**Finding the pressure that gives ZnBeGe2N4 (I-4) a chosen band gap**

This search looks for the pressure that gives ZnBeGe2N4 (I-4) a band gap of 2.53 eV. The tolerance is 0.01 eV. Each run uses PBEsol in VASP. Settings are fixed in advance. They are 0, 1.5, 3 and 4.5 GPa, and runs are possible at these only.

The search starts at 3 GPa. The result is 2.49 eV.

That is too low. The direction is not yet known. A second run goes at 1.5 GPa. It gives 2.45 eV.

The last two runs define a straight line. It meets the target near 4.5 GPa. The run is made at 4.5 GPa, the nearest setting, and gives 2.53 eV.

This is within the tolerance. The search ends.

The following table gathers every run from the text. Each appears in the order it was made.

| pressure (GPa) | band gap (eV) |
|---|---|
| 3 | 2.49 |
| 1.5 | 2.45 |
| 4.5 | 2.53 |